Calculations with PBE in the unnamed plane-wave code are used to determine the pressure at which the shortest interatomic distance of NaCl (zinc blende) comes to 2.47 Å, within a tolerance of 0.03 Å. In answering it, we can draw only on calculations at -2, -1, 0, 0.9, 2.1, 4.5, 9, 15, 22.5 and 30 GPa, the settings at which runs are possible.

We begin at 0 GPa, where the calculation yields 2.71 Å. The result up to this point is too high. It is known that pressure usually brings the atoms closer together, so the setting has to be shifted accordingly, and with 0.9 GPa the calculation gives 2.67 Å.

The linear estimate based on the two most recent runs is about 5.40 GPa. Since 4.5 GPa is the nearest setting available, we calculate there and find 2.55 Å. Drawing a straight line through the two latest results, we expect the target near 6.90 GPa. We therefore run at 9 GPa, the closest setting available, and obtain 2.46 Å. This meets the target of 2.47 Å within the tolerance, and so the search is finished.